Question: at which strain along [111] under uniaxial stress does the volume per atom of ZrSO (P2_13) reach 15.84 Å³, within 0.01 Å³? Answered by calculations with PBE in ABINIT. Only the following settings are open for runs: -0.75, 0, +0.75 and +1.5 %.

At -0.75 % the first run gives 15.79 Å³. Value too low at this point. Because stretching a crystal usually gives it more volume, the correction points toward +0.75 %. Run at +0.75 %: 15.88 Å³. A linear estimate gives about +0.08 %. Run at 0 %, nearest possible: 15.84 Å³. That meets the target 15.84 Å³ within tolerance. Search stopped after three runs.